### Share of Al replaced by Pb as a control on the lattice parameter c of Al2GaAsP2 (I-4m2)

At which share of Al replaced by Pb does the lattice parameter c of Al2GaAsP2 (I-4m2) reach 16.59 Å, within 0.02 Å? We answer this with r2SCAN calculations in the unnamed code. Only the settings 0, 5.56, 10 and 25 % are available for runs.

At 5.56 %, the first calculation yields 16.71 Å. Since the value is too high and the direction is unknown, we try 10 %. This gives 16.76 Å.

The result moved away from the target, so we switch to 0 % on the other side and get 16.60 Å. The result lies within the tolerance, and the target of 16.59 Å is met after three runs.